Screening crystals that contain zinc for a chosen value of the band gap

We have 9 crystals that contain zinc and want one with a band gap of 3.67 eV, give or take 0.10 eV. The band gap is obtained from r2SCAN calculations in VASP, for one candidate after another. Before these calculations, the structures were relaxed using LDA, which is not the method used for the values here.

For each candidate the mean atomic mass is known in advance, as shown in the following table.

| candidate | structure | mean atomic mass (u) |
|---|---|---|
| Mg6ZnCdS8 | Cmmm | 36 |
| ZnHgSe2 | R3m | 106 |
| MgZnSi2O6 | R3 | 24 |
| SrZn2Ag2 | I4/mmm | 87 |
| ZnCu2SnO4 | P-3m1 | 47 |
| TiZnTeO6 | Cm | 37 |
| ZnHgO2 | R3m | 74 |
| La2ZnAg4Pb | R-3m | 123 |
| ZnCdTe2 | R3m | 108 |

For crystals that contain zinc, previous results suggest that the band gap is mostly smaller where the mean atomic mass is higher. The choice is guided by this.

We start with ZnCu2SnO4, whose band gap comes out as 0.00 eV. To bring the value up, we pick MgZnSi2O6, whose mean atomic mass of 24 u is lower. This yields 5.67 eV. A straight line through the last two results puts the target at a mean atomic mass of about 32 u. Of the candidates left, Mg6ZnCdS8 comes nearest (36 u), and it gives 1.53 eV. There is no match, then. According to both the search rule and the results in hand, the crystal we want ought to have a mean atomic mass somewhere between 24 u and 36 u. None of the untried candidates lies between those values. Of everything computed, MgZnSi2O6 came closest, at 5.67 eV.